Calculations with PBEsol in Quantum ESPRESSO determine at which biaxial strain in the (110) plane the mean nearest-neighbour distance of Si3Ge (P-4m2) reaches 2.388 Å, to within 0.002 Å. The accessible settings are limited to 0, +1.2, +2.4 and +3.6 %.

At 0 %, the first run yields 2.366 Å.

The current value is too low, and stretching a crystal usually moves its atoms apart. This points to +2.4 % as the next setting. It gives 2.389 Å.

This is within the tolerance, so the search ends.